Finding the biaxial strain in the (001) plane that gives WO3 (P-42_1m) a target band gap

At which biaxial strain in the (001) plane does the band gap of WO3 (P-42_1m) reach 0.67 eV, within 0.05 eV? We answer this with a series of PBE calculations in Quantum ESPRESSO. Only the settings -2, -1, 0, +1 and +2 % were available for the calculations, and any answer must be drawn from them.

The first run, at 0 %, gives 1.21 eV. Since the value is too high and one point gives no direction, we try -2 % next, which yields 0.64 eV.

This meets the target of 0.67 eV within the tolerance, and the search stops. An interpolation between the runs places an exact value of 0.67 eV at roughly -1.89 %.